### Screening crystals of space group R3m that contain nitrogen for a target density of states near the Fermi level

Which of 15 crystals of space group R3m that contain nitrogen has a density of states near the Fermi level of 0.147 states/eV per atom, to within 0.010 states/eV per atom? I answer it with r2SCAN in VASP, one candidate after another.

Earlier calculations give the volume per atom for each candidate, listed below.

\begin{tabular}{lr}
\hline
candidate & volume per atom (Å³) \\
\hline
In5As4N & 25.8 \\
Zr2Nb3C2N3 & 11.5 \\
TaNbCN & 11.1 \\
HfTi4C2N3 & 10.2 \\
Ti4NbC2N3 & 10.0 \\
Hf2Ti2CN3 & 10.8 \\
TiNbCN & 10.4 \\
Al2In2Sb3N & 27.1 \\
Al4InSb4N & 26.6 \\
TiMoCN & 10.0 \\
Mg2AuN & 14.3 \\
Ga2AsN & 16.8 \\
ZrHf2Ti2N5 & 10.9 \\
TiNb3CN3 & 10.6 \\
GaAuBrN & 17.9 \\
\hline
\end{tabular}

The choice follows a trend from earlier results for crystals of space group R3m that contain nitrogen: a larger volume per atom mostly comes with a lower density of states near the Fermi level. My first calculation is for TaNbCN and gives 0.266 states/eV per atom. Too high, so I move to a larger volume per atom. GaAuBrN has 17.9 Å³ and comes out at 0.317 states/eV per atom. With GaAuBrN, the result gets worse instead of better, so the volume per atom does not settle everything. Since the result lies above the target, I pick Al2In2Sb3N, whose volume per atom is larger at 27.1 Å³. It gives 0.140 states/eV per atom. That is within the tolerance, so this is the crystal the search was for.